For Cd4TeSe2S (P3m1), at which biaxial strain in the (0001) plane does the strain normal to the plane come to -0.446 % within 0.090 %? This is settled by r2SCAN calculations in VASP. For reference, the available settings are -1, -0.5, +0.5 and +1 %, and no others.

First run at -1 %: 0.901 %.

Current result too high. Physically, a crystal that is stretched in a plane usually gets thinner across it. That points towards +0.5 %, which returns -0.443 %. Inside the tolerance, so no further runs are needed. Two runs in all.